**Target maximum zone-centre phonon frequency without LO shift of ZnCdO2 (P3m1): scan over pressure**

Calculations with PET-OMat-S+D3(BJ) in UPET 0.3.1 were run for ZnCdO2 (P3m1) to find the pressure giving a maximum zone-centre phonon frequency without LO shift of 656.8 cm⁻¹, within 6.0 cm⁻¹. Runs could be carried out only at 0, 5, 10 and 20 GPa.

A first run was made at 0 GPa. It gave 530.3 cm⁻¹. The first result, obtained at the end of the available range, was too low. Only one direction was left to search, and 5 GPa was tried next. It gave 564.9 cm⁻¹. A straight line through the last two runs reached the target at about 18.3 GPa. The nearest available setting was 20 GPa, which gave 658.1 cm⁻¹. That result was close enough to 656.8 cm⁻¹, so the search stopped after three runs.

All runs made so far are collected in the following table in the order they were carried out.

| pressure (GPa) | max. phonon at Γ, no LO shift (cm⁻¹) |
|---|---|
| 0 | 530.3 |
| 5 | 564.9 |
| 20 | 658.1 |